The goal is the isotropic strain that brings the shortest interatomic distance of WSi2 (I4/mmm) to 2.601 Å, with a tolerance of 0.006 Å. The runs use r2SCAN in the unnamed code. The available runs cover -5.62, -1.42, 0, +1.31 and +2.24 % and no other settings.

The search begins at -5.62 %, with a result of 2.449 Å. The value so far is too low. Since stretching the lattice lengthens the bonds, the search moves to -1.42 %, which gives 2.553 Å. A straight line through the last two runs reaches the target at about +0.52 %. The nearest available setting is 0 %, which gives 2.577 Å. The last two runs, joined by a straight line, point to roughly +1.42 %. At +1.31 %, the nearest available setting, the result is 2.600 Å. The target of 2.601 Å is met within the tolerance, so no further run is needed.

For reference, the following table lists the runs described above in chronological order.

| strain (%) | shortest distance (Å) |
|---|---|
| -5.62 | 2.449 |
| -1.42 | 2.553 |
| 0 | 2.577 |
| 1.31 | 2.600 |